Which biaxial strain in the (001) plane puts the density of RuOsB4 (Pmm2) at 10.162 g/cm³, within 0.030 g/cm³? Calculations with PBEsol in VASP 6.6.1 settle it. Runs are only available at -2, -1, 0, +1 and +2 %.

The first run, at 0 %, gives 10.320 g/cm³. Since stretching a crystal usually lowers its density and the value so far is too high, +1 % is the next setting to try. It gives 10.158 g/cm³. That is within the tolerance, so the search stops here.